Pressure and the lattice parameter a of Al4GaAsP4 (R3m)

This section records a search for the pressure at which the lattice parameter a of Al4GaAsP4 (R3m) equals 3.91 Å to within 0.01 Å. All runs used GFN1-xTB in tblite. Only the settings 0, 2, 4, 6 and 8 GPa are open to calculation here.

I started at 0 GPa, which gives 3.94 Å.

The current value is too high. From physics, pressure usually shortens the lattice parameters. The next setting is therefore 2 GPa, and there the value is 3.91 Å.

That result lies close enough to the target of 3.91 Å, and the search stops after two runs.